Which of the crystals that contain tin has the wanted basal-plane thermal expansion coefficient at 300 K

Which of 14 crystals that contain tin has a basal-plane thermal expansion coefficient at 300 K of 19.6 ×10⁻⁶/K, within 0.9 ×10⁻⁶/K? To find out, I calculated the basal-plane thermal expansion coefficient at 300 K for one candidate at a time. I used PBEsol in VASP 6.6.1. The next table shows one value per candidate. It is the formation energy, taken from earlier calculations.

```
candidate  structure  formation energy (eV/atom)
SiGe2Sn        P-4m2                      0.0649
NaSnP         P6_3mc                     -0.3112
AuSn       NiAs type                     -0.2110
SrGaSnH         P3m1                     -0.5105
Mg2SnS3        P-3m1                     -1.0921
SnPb2Se3       P-3m1                     -0.5072
Sn3Te2S        P-3m1                     -0.3312
SnPb2Se2S       I4mm                     -0.5051
K2HgSnTe4      I-42m                     -0.5476
SiSn           P-6m2                      0.1323
V2Sn          I4/mmm                     -0.1267
SnPb2SeS2      P-3m1                     -0.5094
SnPbTe2         R-3m                     -0.3301
Si5Sn           P3m1                      0.0999
```

The choice of candidate follows earlier results. For crystals that contain tin, the basal-plane thermal expansion coefficient at 300 K mostly falls as the formation energy rises. The search begins with K2HgSnTe4. Its basal-plane thermal expansion coefficient at 300 K is 31.6 ×10⁻⁶/K. This is too high. The next choice is V2Sn, which has a higher formation energy of -0.1267 eV/atom. Its result is 7.9 ×10⁻⁶/K. The last two results define a straight line. On this line, the target lies at a formation energy of about -0.3345 eV/atom. The next candidate is Sn3Te2S, with -0.3312 eV/atom. It gives 26.1 ×10⁻⁶/K. A straight line through the last two results puts the target at a formation energy of about -0.2582 eV/atom. Of the remaining candidates, AuSn comes nearest, with -0.2110 eV/atom. It gives 16.5 ×10⁻⁶/K. From the last two results, a straight line points to a formation energy near -0.2498 eV/atom. Among those left, NaSnP has the closest value, -0.3112 eV/atom. The calculation gives 12.7 ×10⁻⁶/K. Against the rule of thumb, NaSnP moved the result away from the target. This shows that the formation energy is not all that counts. The search is not finished yet. Since the value is too low, the search moves to a lower formation energy. The next candidate is SnPbTe2, with -0.3301 eV/atom. It gives 19.8 ×10⁻⁶/K. The target is met by SnPbTe2, with 19.8 ×10⁻⁶/K. It took six runs to get there.